The exercise asked at which biaxial strain in the (10-10) plane the density of Zn3HgS4 (P3m1) reached 4.89 g/cm³, within 0.01 g/cm³. Calculations with MACE-MPA-0 in MACE were used to answer it. The available settings were -2, -1, 0, +1 and +2 %, and no calculations were made between or beyond them.

Starting at 0 %, we found 5.00 g/cm³.

Given a value that was too high, and given that stretching a crystal usually lowers its density, the search moved to +2 %. The calculation returned 4.89 g/cm³. The result was close enough to 4.89 g/cm³, within the tolerance, and the search stopped here.